The task: find the strain along [1-100] under uniaxial stress at which Mo2SeS3 (P3m1) has a minimum direct gap of 1.38 eV, within 0.01 eV. We calculate with PBE+D3(BJ) in the unnamed plane-wave code. The answer has to come from a fixed set of settings, because runs are possible only at -3, -1.5, 0, +1.5 and +3 %.

At +1.5 %, our first run yields 1.24 eV.

That is too low, and one run does not show which way to go, so we try 0 %. It gives 1.32 eV.

A straight line through the last two runs reaches the target at about −1.1 %. The nearest available setting is −1.5 %, which gives 1.38 eV.

With this value inside the tolerance, the search is complete after three runs.